Which of 12 crystals that contain lanthanum has a maximum zone-centre phonon frequency without LO shift of 262.99 cm⁻¹, within 20.00 cm⁻¹? To answer this, we calculate the maximum zone-centre phonon frequency without LO shift with MACE-MPA-0 in MACE, one candidate at a time.

We begin with what is already known. Earlier calculations provide the volume per atom for every candidate, and these values are collected here.

```
candidate,structure,volume per atom (Å³)
Sr2LaNbO6,I4/m,15.6
BaLa2HfO6,R32,17.7
La5YO9,R3,16.1
LaGdSO2,P3m1,18.6
LaRu3As2,P6/mmm,17.8
La2YScO6,Amm2,15.3
LaGa2FeO6,I-42m,11.3
La2ZrTiO7,Cmc2_1,14.1
LaSn2,Cmce,29.7
LaLu2ScO6,P3m1,13.3
LaTiS2N,I2_12_12_1,18.2
LaYRu6Sn4,P6/mmm,19.8
```

Earlier results for crystals that contain lanthanum show that those with a larger volume per atom mostly have a lower maximum zone-centre phonon frequency without LO shift, and this guides the choice of candidates. First we calculate LaGa2FeO6 and obtain 720.96 cm⁻¹. This is above the target. A larger volume per atom should help. LaGdSO2 has a volume per atom of 18.6 Å³, and its result is 392.54 cm⁻¹. A linear estimate from the two most recent results suggests a volume per atom of roughly 21.5 Å³. The closest candidate left is LaYRu6Sn4, at 19.8 Å³, which yields 255.06 cm⁻¹. With this result the search ends: this crystal is the one that was looked for.